**The net spin moment per atom of crystals that contain vanadium: a screening for a target value**

Which of 9 crystals that contain vanadium has a net spin moment per atom of 0.29 μB, within 0.02 μB? Calculations with SCAN in VASP 6.6.1 are run for one candidate at a time. All calculations start from structures that had been relaxed with PBEsol.

Earlier calculations give the density of states near the Fermi level of each candidate. The values are listed below.

| candidate | structure | DOS within 0.2 eV of the Fermi level (states/eV per atom) |
|---|---|---|
| GdV2PbO5 | P4/mmm | 0.503 |
| VSn2SbO6 | Pmm2 | 0.161 |
| V2AuBiO6 | Pmm2 | 0.326 |
| V3Ga | Pm-3n | 1.209 |
| Hf2VCN2 | I4mm | 0.520 |
| V3Al | Pm-3n | 1.073 |
| VPtTe4 | P-3m1 | 0.562 |
| VO2 | rutile | 0.432 |
| VPb2SbO6 | Amm2 | 0.245 |

In crystals that contain vanadium, the net spin moment per atom has mostly increased with the density of states near the Fermi level in earlier results. The search relies on this tendency when choosing candidates.

VSn2SbO6 is calculated first. The result is 0.10 μB.

Too low a value calls for a higher density of states near the Fermi level. The candidate V2AuBiO6, with 0.326 states/eV per atom, is calculated next and gives 0.17 μB.

Drawing a straight line through the two latest results gives a density of states near the Fermi level of roughly 0.609 states/eV per atom. Among those left, VPtTe4 lies nearest, at 0.562 states/eV per atom. It yields 0.29 μB.

The target is met by VPtTe4, with 0.29 μB. Altogether three runs were needed.